The shortest interatomic distance of CdGa2Se4 (I-4) depends on the uniaxial strain along x. Target: 2.408 Å, tolerance 0.001 Å. Each run is a PBEsol calculation in the unnamed code. Runs are possible at -3, -2.25, -1.5, -0.75 and 0 % only.

Run 1 at -1.5 % gives 2.415 Å. The value so far is too high. Since stretching a crystal usually moves its atoms apart, the next setting is -2.25 %. It gives 2.412 Å.

A linear estimate puts the target near -3.25 %. The run at -3 %, the nearest available, gives 2.409 Å. That meets the target of 2.408 Å within the tolerance. No further runs are needed.